Finding the share of In replaced by Ga at which Y3AlIn4N8 (C222) reaches a target density

Using VASP 6.6.1 with PBEsol, we search for the share of In replaced by Ga that gives Y3AlIn4N8 (C222) a density of 6.58 g/cm³, accepting any result within 0.04 g/cm³ of this value. The setup permits computations at 0, 25, 50, 75 and 100 %, and no further settings are included in the series.

A first calculation at 75 % gives a value of 6.46 g/cm³.

Because the value is too low and the direction of the change is not yet known, a second calculation is carried out at 100 %, giving 6.23 g/cm³.

The last step went the wrong way, so the next run is made on the other side, at 50 %, and gives 6.60 g/cm³.

The target of 6.58 g/cm³ is thus met within the tolerance, which concludes the search.